A search over thickness of a film with (11-20) faces for a chosen minimum direct gap of GaAlAs2 (P3m1)

Calculations with r2SCAN+D4 in the unnamed plane-wave code were used to determine at which thickness of a film with (11-20) faces the minimum direct gap of GaAlAs2 (P3m1) came to 2.293 eV, within 0.030 eV. Only the settings 4, 8, 12 and 16 Å were available for the runs.

The search began at 16 Å, which gave 1.676 eV. Since the first run was at the limit of the range and gave too low a value, every remaining candidate lay on one side of it. The following run used 8 Å and returned 2.045 eV. The change had been in the right direction but too small, so 4 Å was tried next and gave 2.272 eV. That value was close enough to 2.293 eV, and no further runs were made. In total the search took three runs.